**Finding the strain along [001] under uniaxial stress at which NiPtGe2 (Pmc2_1) reaches a target volume per atom**

Target: a volume per atom of 14.61 Å³ for NiPtGe2 (Pmc2_1), with a tolerance of 0.01 Å³. We vary the strain along [001] under uniaxial stress and calculate each case with PBEsol in VASP. Only -3, -2, -1 and 0 % are possible settings for a run here.

Run one, at −2 %: 14.58 Å³. We are too low at the moment. We know that stretching a crystal usually gives it more volume. That points to −1 %, which gives 14.61 Å³. That is within the tolerance, so the search stops here.